Task: find the strain along [0001] under uniaxial stress at which YSc2InN4 (R-3m) has an effective hole mass of 0.59 mₑ (tolerance 0.01 mₑ). Calculations are run with r2SCAN in VASP. Geometries: relaxed earlier with PBEsol. Calculations can be carried out at -3.6, -2.4, -1.2 and 0 % and at no other settings.

The first run is made at 0 %. Result: 0.42 mₑ. Since the first run, at the outermost setting, came out too low, the search is confined to the settings on one side of it. The next run, at −1.2 %, gave 0.56 mₑ.

Further in the same direction, at −2.4 %, a value of 0.59 mₑ is found. The result lies within the tolerance of the target, so the search was ended after three runs.